## Data on ScCu (CsCl type): share of Cu replaced by Al and the resulting lattice parameter a

The question is which share of Cu replaced by Al gives ScCu (CsCl type) a lattice parameter a of 3.2985 Å, within 0.0060 Å. It is answered by calculations with PBE, carried out in the unnamed code. Calculations are available only at the following settings: 0, 25, 50, 75 and 100 %.

At 0 %, the first run yields 3.2583 Å. The search proceeds to 50 % and obtains 3.3385 Å. This follows from the first run, made at the edge of the range, having returned too low a value, which left only one side to explore. Drawing a straight line through the last two results gives about 25 % for the target. The run is made at 25 %, the nearest available setting, and yields 3.3005 Å. This is within the tolerance, and the search ends after three runs.